### A screen of crystals that contain oxygen for a chosen effective hole mass

The task was to find a crystal with an effective hole mass of 2.7 mₑ, within 0.1 mₑ, among 12 crystals that contain oxygen. Calculations used AM05 in Quantum ESPRESSO 7.5, one crystal after another.

Earlier calculations gave the band gap of each candidate. The table lists them.

\begin{tabular}{lrr}
\hline
candidate & structure & band gap (eV) \\
\hline
InCuO2 & P6\_3/mmc & 0.4 \\
MgO & rock salt & 4.6 \\
La2YAlO6 & P3m1 & 2.8 \\
Ta2O5 & Cmmm & 2.1 \\
Y2ScAlO6 & P-6m2 & 3.2 \\
YTlO3 & R32 & 1.1 \\
Mg2GeO4 & spinel & 3.2 \\
HfTiO4 & P-42\_1m & 2.4 \\
ScNbO4 & P-4m2 & 1.9 \\
LuYO3 & P3m1 & 4.4 \\
BaTiO3 & R3m & 2.5 \\
LiCoO2 & R-3m & 1.1 \\
\hline
\end{tabular}

For crystals that contain oxygen, earlier data linked band gap and effective hole mass. A larger band gap mostly came with a smaller effective hole mass. That guided which candidate we tried.

The first candidate was BaTiO3. Its effective hole mass came out as 1.5 mₑ. That was too low. So a crystal with a smaller band gap came next: YTlO3, with 1.1 eV. It gave 2.0 mₑ. Too low. The next candidate needed a smaller band gap. InCuO2 had 0.4 eV and gave 2.6 mₑ. This was the one. It met the target of 2.7 mₑ, and the search ended after three runs.